The question is which of 13 crystals that contain tellurium has a band gap of 0.221 eV, within 0.050 eV. I calculated the band gap for one candidate at a time, with r2SCAN in VASP. Earlier calculations give the mean nearest-neighbour distance of each candidate. Here they are:

```
candidate	structure	mean nearest-neighbour distance (Å)
AgTeSe2	I4/mmm	2.862
Pt5Te4	P2_1/c	2.579
MgCdTe2	P4/mmm	3.013
MgZnHgTe3	Cm	2.705
LaCuTeO	P4/nmm	2.524
SrGeTeS6	P-31c	2.464
Ge4Te2SeS	C2/m	2.813
MgCu2GeTe4	I-4	2.605
GePbTeS	R3m	2.822
CdSnTeSe	P4/mmm	2.998
In2CuAgTe2Se2	C2	2.558
Ca2ZnTe3	P6_322	3.097
ZnHg8Te6S3	P31m	2.651
```

The choice was guided by earlier results for crystals that contain tellurium. In those, a larger mean nearest-neighbour distance mostly came with a smaller band gap.

The search began with Pt5Te4. That gives 0.000 eV.

The value is too low. Next came SrGeTeS6, with a smaller mean nearest-neighbour distance of 2.464 Å. That gives 0.581 eV.

A straight line through the last two points suggests a mean nearest-neighbour distance of about 2.535 Å. So I took LaCuTeO, at 2.524 Å, the closest remaining match. That gives 1.512 eV.

The rule of thumb doesn't hold for LaCuTeO. Its result moved away from the target, so mean nearest-neighbour distance is not the whole story. Since the result is above the target, I moved to a larger mean nearest-neighbour distance and took In2CuAgTe2Se2 (2.558 Å), which gave 0.217 eV.

This is the one. The search among the crystals stops here.